**Finding the biaxial strain in the (0001) plane that gives TiCd2SnO6 (R3) a desired volume per atom**

Calculations with r2SCAN in VASP 6.6.1 are used to determine the biaxial strain in the (0001) plane at which TiCd2SnO6 (R3) reaches a volume per atom of 12.447 Å³, allowing a deviation of 0.020 Å³. Calculations are available only at -1.6, -0.8, 0, +0.8 and +1.6 %, so the answer can be given only in terms of these settings.

Starting at 0 %, the first run returns 12.533 Å³. The value obtained so far is too high, and since stretching a crystal usually gives it more volume, the next run was placed at −1.6 %, which gave 12.346 Å³. A linear estimate from the two latest runs gives about −0.74 % for the target, and the nearest available setting, −0.8 %, produces 12.440 Å³. No further calculation is required, as this result already lies within the tolerance.